The aim is to find, among 12 crystals that contain nitrogen, one with a band gap of 0.94 eV to within 0.09 eV. Each candidate was calculated in turn with r2SCAN in VASP.

The mean nearest-neighbour distance of each candidate is already known from earlier calculations:

```
candidate     structure  mean nearest-neighbour distance (Å)
Al3GaB2N6          P31m                                1.707
Sc4C3N            Pm-3m                                2.322
HfSn2N4          P2_1/m                                2.040
Y6Sc4GaInN12       C2/m                                2.270
TaSN             P2_1/c                                2.224
Mg2Ge2N3Cl3          R3                                2.098
Zr4CN2            I-4m2                                2.266
V4N5               I4/m                                1.959
YAl2InN4           P2/m                                2.142
Y2Sc3N5            R-3m                                2.326
HfNb2Mo3N6         P3m1                                2.203
AlB3P2N2           P3m1                                1.738
```

The choice is guided by earlier results for crystals that contain nitrogen: in these, a larger mean nearest-neighbour distance usually comes with a smaller band gap.

1. Starting with Al3GaB2N6, we obtain 4.46 eV.
2. Above the target, hence a larger mean nearest-neighbour distance: Y6Sc4GaInN12, with 2.270 Å, gives 0.88 eV.

So this is the one, and the search is complete after two runs.